To find which of 9 crystals of space group Fmm2 reaches a formation energy of -0.3539 eV/atom within 0.0090 eV/atom, the candidates are calculated one after another with VASP at the BEEF-vdW level. The table below lists the volume per atom of each candidate, taken from earlier calculations.

| candidate | volume per atom (Å³) |
|---|---|
| HfTa3Si2 | 16.73 |
| TiZnCu2Se2S2 | 21.35 |
| ZrTa3Si2 | 16.89 |
| ZnCu2PbSe2S2 | 23.60 |
| TiTa3Si2 | 16.01 |
| Ta3NbSi2 | 16.26 |
| ZnCu2SnSe2S2 | 22.66 |
| Pb2Se3S | 27.66 |
| Pb2SeS3 | 25.76 |

Among crystals of space group Fmm2, earlier results indicate that a larger volume per atom mostly goes together with a higher formation energy, which served as a guide in selecting the next candidate.

The first candidate is Ta3NbSi2, whose formation energy comes out as -0.5689 eV/atom.

Because the last value is too low, ZnCu2PbSe2S2 is chosen next for its larger volume per atom of 23.60 Å³, yielding -0.3663 eV/atom.

Too low a result leads next to Pb2SeS3, whose volume per atom of 25.76 Å³ is larger, and the calculation gives -0.3782 eV/atom.

Against expectation, Pb2SeS3 takes the search further from the target, showing that the volume per atom does not account for everything. Since the target is undershot, the next candidate is Pb2Se3S, whose volume per atom is larger at 27.66 Å³, and it returns -0.3551 eV/atom.

As this result meets the target within the tolerance, this crystal is the one being looked for, and the search was complete after four runs.